Volume per atom of Y2Sc3AlN6 (P3m1) and the biaxial strain in the (0001) plane required for a given value

Which biaxial strain in the (0001) plane gives Y2Sc3AlN6 (P3m1) a volume per atom of 11.640 Å³, to a tolerance of 0.010 Å³? Runs with LDA in VASP 6.6.1 settle the question. Calculations are available at the following settings only: 0, +0.5, +1 and +1.5 %.

The initial run is made at 0 % and gives 11.465 Å³. The search has so far produced a value that is too low. Because stretching a crystal usually gives it more volume, it proceeds to +1 %, where the result is 11.637 Å³. This falls within the tolerance of the target, so the search ends.